Which of 9 crystals of space group P4mm that contain nitrogen had a longitudinal speed of sound of 9.62 km/s, within 0.09 km/s? The longitudinal speed of sound was calculated for one candidate at a time with PET-MAD-S 1.6 in UPET. The known mean atomic mass of the candidates is shown in the following table.

```
candidate    mean atomic mass (u)
Ba2Zr2N3F3                     56
Zr2Nb2CN                       66
Nb2Si2CN                       45
Ba2VSbN4                       63
ScAl2GaN4                      28
YSc2InN4                       44
ZrHfN2                         74
BaSrZn2N2F2                    53
Nb2W2CN                        97
```

For crystals of space group P4mm that contain nitrogen, earlier results suggested that a higher mean atomic mass usually meant a lower longitudinal speed of sound, so the search followed that lead.

BaSrZn2N2F2 was calculated first. Its longitudinal speed of sound came to 4.47 km/s. The value was too low, pointing to a lower mean atomic mass. The next candidate, ScAl2GaN4 with 28 u, gave 9.62 km/s. This was the crystal in question, since its value lay within the tolerance of the target.